## Tuning the volume per atom of Zn4GaInO7 (P6_3/mmc) by biaxial strain in the (0001) plane

To find the biaxial strain in the (0001) plane at which the volume per atom of Zn4GaInO7 (P6_3/mmc) comes to 12.432 Å³ within 0.030 Å³, we ran PBE calculations in the unnamed code. The possible settings were -2.4, -1.2, 0, +1.2 and +2.4 %, and runs were restricted to these.

A first run was made at 0 % and gave 12.260 Å³. Because stretching a crystal usually gives it more volume and the last result was too low, the next setting followed directly: +1.2 %. Its run gave 12.428 Å³. With that, the target was met and the search was closed.